### Locating the biaxial strain in the plane normal to [001] at which ZnSiP2 (chalcopyrite) attains a target volume per atom

Using the unnamed code at the PBEsol level, we search for the biaxial strain in the plane normal to [001] at which ZnSiP2 (chalcopyrite) attains a volume per atom of 19.36 Å³, to within 0.04 Å³. The settings considered here are limited to -0.9, -0.63, 0, +0.58 and +3.72 %.

An initial run at 0 % yields 18.71 Å³.
The present value is too low. Because stretching a crystal usually gives it more volume, the appropriate next setting is +3.72 %, and this yields 19.37 Å³.
As this matches 19.36 Å³ within the tolerance, the procedure is complete after two runs.
The interpolated setting for exactly 19.36 Å³ is approximately +3.664 %.